The task is to find, among 13 crystals that contain iodine, a crystal whose bulk modulus is 50.18 GPa to within 1.00 GPa. Each candidate is calculated separately using Quantum ESPRESSO 7.5 with PBEsol.

The table below gives the formation energy of each candidate, as known from earlier calculations.

```
candidate          formation energy (eV/atom)
Rb3LiI4 (Pm-3m)                         -1.49
LiI (wurtzite)                          -1.37
Cs4ICl3 (Im-3m)                         -1.90
AgI (rock salt)                         -0.31
Ag2ICl (P3m1)                           -0.36
CuI (wurtzite)                          -0.28
RbSr2AsI2 (P-6m2)                       -1.47
K3LiI4 (Pm-3m)                          -1.50
Na4H3I (Pm-3m)                          -0.31
Li4H3I (Pm-3m)                          -0.35
NaIO4 (I4_1/a)                          -0.73
Cu2HgI4 (I-42m)                         -0.38
LiIO3 (P6_3)                            -1.08
```

Earlier results for crystals that contain iodine indicate that the bulk modulus tends to be higher when the formation energy is higher, so I chose candidates with this in mind. The first calculation, for Li4H3I, gives 25.90 GPa. The value is below the target. I therefore chose AgI, with its higher formation energy of -0.31 eV/atom, and got 47.20 GPa. The value is too low. So the next pick is CuI, whose formation energy is higher, at -0.28 eV/atom. It gives 50.02 GPa. I therefore ended the search here, since this is the crystal I set out to find.